Searching crystals of four elements for a target shear modulus

The question here is which of 9 crystals of four elements has a shear modulus of 12.2 GPa, within 2.0 GPa. We calculate the shear modulus one candidate at a time, with r2SCAN in GPAW.

From earlier calculations, the volume per atom of every candidate is already known:

```json
[
  {"candidate": "GaCuHg2Te4", "structure": "I-4", "volume per atom (Å³)": 31.09},
  {"candidate": "LiLuRhSb", "structure": "F-43m", "volume per atom (Å³)": 17.53},
  {"candidate": "HfZn3AlGa2", "structure": "C2/m", "volume per atom (Å³)": 17.79},
  {"candidate": "Li2Zn2SbP", "structure": "P-4m2", "volume per atom (Å³)": 18.29},
  {"candidate": "Al2Ga2AsP3", "structure": "Amm2", "volume per atom (Å³)": 21.14},
  {"candidate": "In4SeC2S", "structure": "I-4", "volume per atom (Å³)": 21.30},
  {"candidate": "Ga2CdSiAs4", "structure": "I-42m", "volume per atom (Å³)": 23.44},
  {"candidate": "KNaHI", "structure": "P4mm", "volume per atom (Å³)": 31.85},
  {"candidate": "LiLaCdSb2", "structure": "Pmmm", "volume per atom (Å³)": 26.34}
]
```

Earlier results for crystals of four elements show that those with a larger volume per atom mostly have a lower shear modulus. This guides which candidate to try next.

1. For LiLaCdSb2, the first candidate, we get 24.3 GPa.
2. Too high, so we pick a candidate with a larger volume per atom. GaCuHg2Te4 has 31.09 Å³ and gives 19.4 GPa.
3. We need to come down, so we try KNaHI, whose volume per atom of 31.85 Å³ is larger. The calculation gives 3.9 GPa.

The search ends here without a match. Based on the results so far and the rule that guided the search, the wanted crystal should have a volume per atom between 31.09 Å³ and 31.85 Å³, but none of the untried candidates falls in that range. The closest result came from GaCuHg2Te4, at 19.4 GPa.